## Pressure of Pd (diamond) as a function of volume per atom

At what volume per atom is the pressure of Pd (diamond) equal to -1.7 GPa, within 0.5 GPa? r2SCAN calculations in VASP give the answer. Runs are possible only at the following settings: 19.215, 21.741, 23.631, 24.576, 25.522 and 26.467 Å³.

First run: 24.576 Å³, result -2.7 GPa. The current value is too low. It is known that a smaller volume means a higher pressure. This points to 23.631 Å³, and the run there gives 0.0 GPa. No setting meets the target. 23.631 Å³ and 24.576 Å³ are neighbours, and the target lies between their results, but neither is within the tolerance. The closest is 24.576 Å³, with -2.7 GPa. A straight line between the two results reaches -1.7 GPa at about 24.23 Å³.